Among 9 crystals that contain sulfur, one with a band gap of 2.99 eV (tolerance 0.10 eV) is sought. Each candidate is calculated separately, r2SCAN+rVV10 in the unnamed plane-wave code.

Candidates with their known mean atomic mass:

```
candidate     structure  mean atomic mass (u)
Na2S       antifluorite                  26.0
Tl2S              P-3m1                 146.9
BaS3            P-42_1m                  58.4
GeS2              I-42d                  45.6
La2S3              Pnma                  74.8
WSeS              P-3m1                  98.3
HfTeS              P3m1                 112.7
BeS         zinc blende                  20.5
TiS2          CdI2 type                  37.3
```

Among crystals that contain sulfur, a higher mean atomic mass has mostly gone with a smaller band gap in earlier results. The search uses this to pick candidates.

1. Starting with BeS: 3.52 eV.
2. To bring the value down, TiS2 is chosen for its higher mean atomic mass (37.3 u). Result: 0.13 eV.
3. Drawing a straight line through the last two results gives about 23.1 u for the mean atomic mass. Of those left, Na2S (26.0 u) is nearest: 3.06 eV.

That is within the tolerance around the target of 2.99 eV, so this crystal is the answer. The search took three runs.